At which pressure the lattice parameter a of TiWGe (P-62m) reaches 6.905 Å, within 0.009 Å, is determined below by a series of PET-OMAD-S calculations in UPET. The available runs are restricted to the settings 0, 3, 6 and 12 GPa.

The first run, at 6 GPa, gives 6.929 Å. As the current value is too high and pressure usually shortens the lattice parameters, the search moves to 12 GPa. The result there is 6.883 Å. Neither 6 GPa nor 12 GPa, which are neighbours among the available settings, gives a result within the tolerance, although the target of 6.905 Å lies between them. The nearest is 12 GPa with 6.883 Å. Interpolating linearly, the target would be reached at about 9.1 GPa.